## Finding the biaxial strain in the (001) plane that gives SiC (zinc blende) a prescribed mean nearest-neighbour distance

At what biaxial strain in the (001) plane does the mean nearest-neighbour distance of SiC (zinc blende) come to 1.886 Å? A result within 0.001 Å is accepted, and each run is made with PBEsol in Quantum ESPRESSO 7.5. It is assumed that runs are possible at 0, +1, +2 and +3 % and at no other settings.

A first run is made at +3 %, and a value of 1.911 Å is obtained. It is known that stretching a crystal usually moves its atoms apart. With the current value too high, the setting is therefore moved to +1 %, and 1.894 Å is obtained. If the last two points are joined by a straight line, the target is met at roughly +0.1 %. At 0 %, the nearest setting that can be used, the result is 1.886 Å. The target of 1.886 Å is thus met within the tolerance, and the search is complete after three runs.